The question here is simple: which biaxial strain in the (11-20) plane gives ZnGeO3 (R-3) a band gap of 2.453 eV, to within 0.020 eV? We answer it step by step with PBEsol calculations in the unnamed plane-wave code. We are limited to a fixed set of settings here, namely -1.5, 0, +1.5 and +3 %, so no other values can be chosen.

Our first calculation is at 0 %. The result is 2.368 eV. Too low, then. One run alone does not show the direction, so we also run at +3 %, which gives 2.092 eV. Using a linear estimate based on the last two runs, the target should lie at about -0.9 %. We try -1.5 %, the nearest available setting, which gives 2.453 eV. This lies within the tolerance, so the search is finished after three runs.